# Tuning the minimum direct gap of MgO (rock salt) by biaxial strain in the (001) plane

We want the biaxial strain in the (001) plane at which MgO (rock salt) has a minimum direct gap of 5.56 eV, to within 0.02 eV. The runs below use r2SCAN in GPAW 26.7.0. For this question, the choice is limited to -1.6, -0.8, 0, +0.8 and +1.6 %, since those are the only settings at which runs are possible.

At 0 %, the result is 5.68 eV.

Too high. One run is not enough to know which way to go, so the next run is at +0.8 %. It gives 5.56 eV. That result is close enough to the target, and the search ends.